We want to find the thickness of a film with (111) faces that brings the mean nearest-neighbour distance of Co (fcc) to 2.3575 Å, with a tolerance of 0.0030 Å, using PBEsol calculations in VASP 6.6.1. Only the settings 4, 10, 16.1 and 22.1 Å are open to calculation, so the search proceeds over this list alone.

The first run, at 22.1 Å, gives 2.4255 Å. With the first setting taken from one end of the range, the value it gives is too high, and so the search can only continue in one direction. Moving on to 10 Å, we obtain 2.4132 Å.

The value moved the right way, though not far enough. A run further on, at 4 Å, gives 2.3585 Å. This is within the tolerance of the target, so the search ends here.

The following table brings the runs together in the order in which they were made, so the steps of the exercise can be followed at a glance.

| thickness (Å) | mean nearest-neighbour distance (Å) |
|---|---|
| 22.1 | 2.4255 |
| 10 | 2.4132 |
| 4 | 2.3585 |